Which of the films with (001) faces has the wanted electron affinity

We seek, among 13 films with (001) faces, a crystal with an electron affinity of 3.311 eV. A deviation of 0.200 eV is accepted. Each candidate is calculated separately with r2SCAN+rVV10, using VASP. Each structure had first been relaxed with a different method, PBE.

The table below gives the band gap of each candidate, taken from earlier calculations.

| candidate | crystal structure | film | band gap (eV) |
|---|---|---|---|
| PbTe(001) | rock salt | 16.4 Å | 1.15 |
| MgTi2O5(001) | Cmcm | 5.1 Å | 3.17 |
| TiO2(001) | I4_1/amd | 12.1 Å | 1.71 |
| Sr2ZrHfO6(001) | P2_1/c | 8.8 Å | 4.03 |
| SnO2(001) | rutile | 9.7 Å | 0.91 |
| SiO2(001) | – | 7 Å, O at the surface | 4.07 |
| Si2SO3(001) | – | 7 Å, S at the surface | 3.30 |
| GeO2(001) | P4_2/mnm | 8.7 Å | 0.93 |
| MgO(001) | rock salt | 8.5 Å | 4.11 |
| TiGe2O6(001) | C2 | 5.9 Å | 3.23 |
| MgS(001) | rock salt | 13.1 Å | 3.34 |
| KSbS2(001) | C2/c | 8.9 Å | 1.64 |
| Si2SeO3(001) | – | 7 Å, Se at the surface | 2.81 |

The choice is guided by a trend. For films with (001) faces, those with a larger band gap mostly show a smaller electron affinity.

The search starts with Si2SeO3(001), which gives 3.946 eV. Too high. We move to a larger band gap and select MgS(001), with 3.34 eV. There the value is 2.465 eV. A straight line through the two latest results suggests a band gap of about 3.04 eV. Since MgTi2O5(001) lies nearest, at 3.17 eV, it is calculated next. The value is 3.156 eV. This is the crystal we were looking for.